Among 11 crystals that contain phosphorus, we look for an elastic constant C12 of 55 GPa within 4 GPa, running r2SCAN calculations in VASP 6.6.1 for one candidate at a time.

The table shows the volume per atom of every candidate, taken from earlier calculations.

| candidate | structure | volume per atom (Å³) |
|---|---|---|
| In3P2N | P3m1 | 22.18 |
| LaP | rock salt | 27.90 |
| AlInBiP | P3m1 | 28.72 |
| BaNbPO2 | P4/mmm | 17.30 |
| TaP | I4_1md | 15.76 |
| CuPbPF | P4/mmm | 18.85 |
| Al2GaInP4 | P-4m2 | 21.63 |
| B4PN3 | P-43m | 7.34 |
| SrGa2P2 | P6_3/mmc | 22.39 |
| InBP2 | R3m | 18.26 |
| In2BAsP2 | P3m1 | 21.83 |

Among crystals that contain phosphorus, a larger volume per atom mostly goes with a lower elastic constant C12, according to earlier results. The search uses this to pick candidates.

We start with CuPbPF, which gives 35 GPa.

The last value lies below the target, so the next candidate needs a smaller volume per atom. We choose TaP (15.76 Å³), which gives 169 GPa.

The linear estimate through the last two points is a volume per atom of 18.39 Å³. The nearest candidate still open is InBP2, with 18.26 Å³. The result is 53 GPa.

The result identifies this crystal as the one sought, which completes the search.